## Searching crystals of four elements for a wanted effective electron mass

This entry follows a search among 8 crystals of four elements for an effective electron mass of 0.78 mₑ, to within 0.01 mₑ. Each candidate was calculated in turn with PBE in VASP 6.6.1. Previous calculations already provide the band gap for all candidates. They are collected in the table.

```
candidate	band gap (eV)
ZnSn2PbO4 (I4mm)	1.4
Mg2ZnCdSe4 (P-42m)	1.6
ScInBi2O6 (R3)	2.9
ZrSiN2O (Cc)	3.3
CaLi4B2O6 (Pnnm)	4.8
ZrTiSn2O8 (I-4)	2.3
Ba2SiN2Cl2 (C2/m)	2.6
Cs3Ta2NbO9 (P-3m1)	1.7
```

The choice is guided by earlier results for crystals of four elements. In these, crystals with a larger band gap mostly also have a larger effective electron mass.

The first candidate is Ba2SiN2Cl2, whose effective electron mass comes out at 0.51 mₑ.

The result lies below the target. We therefore moved to a larger band gap and tried ScInBi2O6 (2.9 eV), which gives 0.78 mₑ.

That matches the target of 0.78 mₑ, and the search ends with this crystal.